We search among 11 crystals that contain zirconium for one with a formation energy of -2.1509 eV/atom within 0.0800 eV/atom, computing one candidate at a time with PBEsol in GPAW.

For each candidate, the mean nearest-neighbour distance is known from earlier calculations. The table lists these values.

```
candidate           mean nearest-neighbour distance (Å)
Zr3HfSe8 (I-42m)                                  2.635
ZrTiS2O2 (Cmmm)                                   2.162
ZrTiGe2O6 (Pmm2)                                  1.944
LuZrHf2 (Pmm2)                                    3.133
ZrTiCoNiO6 (R3)                                   1.969
ZrNiPd2Ge4 (Pm)                                   2.454
Zr2NiPtSn2 (R3m)                                  2.645
Zr2HfN3 (P-3m1)                                   2.254
Li2ZrMoO6 (R3)                                    1.934
Sr2ZrOsO6 (P4/mmm)                                2.160
ZrTiSi2 (Pmmm)                                    2.696
```

The choice follows a trend seen in earlier results for crystals that contain zirconium. Those with a larger mean nearest-neighbour distance mostly also have a higher formation energy.

For Zr3HfSe8, the first candidate, we obtain a formation energy of -1.0961 eV/atom. Since the result is too high, we go to a smaller mean nearest-neighbour distance: ZrTiS2O2, at 2.162 Å, gives -2.1548 eV/atom. The value meets the target of -2.1509 eV/atom within the tolerance, so this crystal is the one we want.